Searching crystals that contain phosphorus for a chosen maximum atomic spin moment

Target: a maximum atomic spin moment of 7.1 μB, within 0.2 μB. The candidates are 11 crystals that contain phosphorus. We run PBE+U calculations in VASP 6.6.1, one crystal after another.

Earlier calculations give the volume per atom of each candidate. The table below lists them.

| candidate | structure | volume per atom (Å³) |
|---|---|---|
| MnAgP2O7 | P2_1 | 12.82 |
| TiMn3P4O16 | Pm | 12.50 |
| V2MnP4O14 | P-1 | 12.31 |
| Eu2Ni6PtP4 | Pmn2_1 | 14.56 |
| LiCrP2O7 | P2_1 | 12.01 |
| Gd3Pd20P6 | Fm-3m | 16.05 |
| Eu3Ga2P4 | C2/c | 24.62 |
| Cr2CdP2O10 | Fddd | 11.12 |
| GdNiP | P6_3/mmc | 17.43 |
| SrMn2P2O8 | P-3 | 15.48 |
| VNiP2O8 | P2_1/m | 11.68 |

The choice is guided by earlier results for crystals that contain phosphorus. They show that a larger volume per atom mostly comes with a larger maximum atomic spin moment.

1. The search begins with V2MnP4O14, which gives 4.7 μB.
2. Too low. We move to a larger volume per atom and try Gd3Pd20P6 (16.05 Å³). The result is 6.9 μB.

This crystal meets the target of 7.1 μB within the tolerance. We stop here, after two runs.